The task was to set the pressure so that NaN3 (R-3m) had a volume per atom of 13.44 Å³, within 0.10 Å³. Calculations with PBEsol in CP2K answered it. The available settings were 0, 1.5, 3 and 6 GPa. No others could be used.

A first run at 0 GPa came out at 15.00 Å³. We had a value that was too high. The physics was clear: pressure lowers the volume per atom. So 3 GPa came next. Its result was 13.50 Å³. The result was close enough to the target of 13.44 Å³. The search ended after two runs.